I looked for the pressure that brings the lattice parameter a of Ge6TeSe5 (C2/m) to 13.03 Å, within 0.02 Å, using r2SCAN in VASP and trying one setting after another. I should add that I can only run the calculations at 0, 2, 4 and 8 GPa and at nothing in between.

My starting point was 0 GPa, and the result there was 13.30 Å.

The value so far was too high, and since pressure usually shortens the lattice parameters, the next setting had to lie on the side that corrects this. I chose 4 GPa, which gave 13.04 Å. Since this lies within the tolerance, the search was complete after two runs.